Which strain along [0001] under uniaxial stress gives Mg14AgSb (P-6m2) a mean nearest-neighbour distance of 3.0699 Å? We accept results within 0.0030 Å. The calculations use VASP with PBEsol. We can only run the calculation at -2, -1, 0, +1 and +2 %. No other settings are available.

At 0 %, the first run gives 3.0855 Å. With the value too high, and knowing that stretching a crystal usually moves its atoms apart, we choose -1 %. This run gives 3.0686 Å. The result lies within the tolerance of the target value. We stop.